At which biaxial strain in the (0001) plane does the density of states near the Fermi level of TiMoTe4 (P-3m1) equal 0.50 states/eV per atom, within 0.01 states/eV per atom? Calculations with rev-vdW-DF2 in VASP settle it. The search is limited to -3, -2, -1 and 0 %. Runs cannot be made at any other setting.

At 0 %, the first calculation gives 0.42 states/eV per atom. No setting lies past the one used first. That first value was too low. The search can therefore move in one direction only. It moves to -1 %, which gives 0.45 states/eV per atom. A linear estimate from the last two runs points to about -2.7 %. The closest setting that can be used is -3 %. The result there is 0.54 states/eV per atom. A straight line through the last two runs reaches the target at about -2.1 %. The nearest available setting is -2 %. It gives 0.50 states/eV per atom. This lies within the tolerance. The search took four runs.